# Setting the pressure to match a wanted change in volume per atom for Si3N4 (I-43d)

The question here is at which pressure the change in volume per atom of Si3N4 (I-43d) reaches -2.928 %, within 0.200 %. We answer it with PBEsol calculations in Quantum ESPRESSO. The settings available for a run are 4, 8, 12 and 16 GPa, and nothing in between.

Running at 4 GPa first, we obtain -1.473 %. With the first run at the end of the range already too high, every remaining candidate lies on one side. The workflow picks 12 GPa and obtains -4.185 %. From the last two runs, a linear estimate lands at about 8.3 GPa. The closest setting we have is 8 GPa. There the value is -2.877 %. Since the value is within the tolerance, the workflow stops at this point.